## Finding the pressure that gives CdF2 (fluorite) a target density

The aim here is to find the pressure at which CdF2 (fluorite) has a density of 6.335 g/cm³, within 0.010 g/cm³, using r2SCAN calculations in VASP. The workflow supports runs at the following settings only: 0, 1.5, 3 and 4.5 GPa.

A first calculation at 4.5 GPa returns 6.564 g/cm³.
Because pressure raises the density and the current value is too high, the workflow selects 1.5 GPa as the next setting. It returns 6.413 g/cm³.
Drawing a straight line through the two most recent points suggests about 0.0 GPa. The closest setting that can be used is 0 GPa, yielding 6.332 g/cm³.
This meets the target of 6.335 g/cm³ within the tolerance, which concludes the search.

All runs from this workflow are summarised in the following table, in order of execution.

| pressure (GPa) | density (g/cm³) |
|---|---|
| 4.5 | 6.564 |
| 1.5 | 6.413 |
| 0 | 6.332 |